# Locating a crystal with a chosen formation energy among crystals of space group Pm

The question here is which of 13 crystals of space group Pm has a formation energy of -0.17 eV/atom to within 0.03 eV/atom. We calculate the formation energy candidate by candidate with PBE+D3(BJ), using GPAW 26.7.0.

Earlier calculations give the mean nearest-neighbour distance for every candidate, as summarised in the following table.

```
candidate,mean nearest-neighbour distance (Å)
VPtSe3S,2.4244
ScNbP2Cl2,2.4805
SbAs3Te3Se3,2.7195
NbSnSeS3,2.5037
HfVSe3S,2.4842
ReMo3Te4S4,2.4944
WMoTeSe2S,2.5185
W4SeS7,2.4169
W3MoTe7S,2.6774
HfPdTe2Se2,2.6330
W2Mo2TeSe4S3,2.4692
TaNbW2Se3S5,2.4628
W2Sn2Se7S,2.5423
```

In earlier results for crystals of space group Pm, candidates with a larger mean nearest-neighbour distance mostly also had a higher formation energy, so we let the mean nearest-neighbour distance steer the search.

The first candidate is VPtSe3S, with a formation energy of -0.52 eV/atom. Since the value is too low, the next candidate should have a larger mean nearest-neighbour distance. We chose WMoTeSe2S, with 2.5185 Å, and found -0.58 eV/atom. The result for WMoTeSe2S moved away from the target, against the rule of thumb, so the mean nearest-neighbour distance is not all that matters here. We continue the search. Being below the target, this calls for a candidate with a larger mean nearest-neighbour distance. HfPdTe2Se2, at 2.6330 Å, gives -0.62 eV/atom. HfPdTe2Se2 does not follow the rule of thumb: its result lies further from the target, so the mean nearest-neighbour distance is not the whole story. The search continues. To bring the result up, we pick a crystal with a larger mean nearest-neighbour distance, namely SbAs3Te3Se3 (2.7195 Å), and obtain -0.07 eV/atom. A straight line through the last two results puts the target at a mean nearest-neighbour distance of about 2.7038 Å. Of the candidates left, W3MoTe7S comes nearest, with 2.6774 Å, and it gives -0.18 eV/atom. That result lies within the tolerance, which makes this crystal the one sought. The search took five runs in total.